The question here is which biaxial strain in the (0001) plane brings the maximum zone-centre phonon frequency without LO shift of SiC (wurtzite) to 859.6 cm⁻¹, within 1.0 cm⁻¹. We answer it with r2SCAN calculations in GPAW 26.7.0. Runs are possible at -1.5, -0.75, 0, +0.75 and +1.5 %, and at no other settings.

The first run, at 0 %, gives 845.8 cm⁻¹.

It is too low so far, but one run alone cannot tell us which way to move. A second run at -1.5 % gives 860.2 cm⁻¹.

That is close enough, and the search ends.